Finding the thickness of a film with (10-10) faces that sets the ionisation energy of GaP (wurtzite)

Task: find the thickness of a film with (10-10) faces at which GaP (wurtzite) has an ionisation energy of 5.188 eV, within 0.006 eV. The runs use PBEsol in VASP. Runs are possible only at 6.6, 10, 13.3 and 16.6 Å.

Start at 6.6 Å. The result is 5.301 eV. The first value was too high, and it came from an end setting. Only one direction is open. The next run uses 10 Å and gives 5.228 eV.

The last step helped, but more is needed. So the next run is at 13.3 Å. It gives 5.203 eV. This moved toward the target, but not far enough. The next run is at 16.6 Å. It gives 5.188 eV. This is within the tolerance of the target value. We stop here after four runs.